The mean nearest-neighbour distance of FePdAs2Se2 (P2_1) depends on the pressure. We look for the pressure that gives 2.326 Å, within 0.002 Å. For this we run PBEsol calculations in VASP. Settings in between cannot be run. The allowed settings are 0, 2.5, 5, 7.5 and 10 GPa.

The first setting tried is 7.5 GPa. It yields 2.314 Å. The last result was too low. The next step follows from the fact that pressure usually brings the atoms closer together. We therefore try 5 GPa. The run gives 2.326 Å. This result matches 2.326 Å within the tolerance. So the search is complete.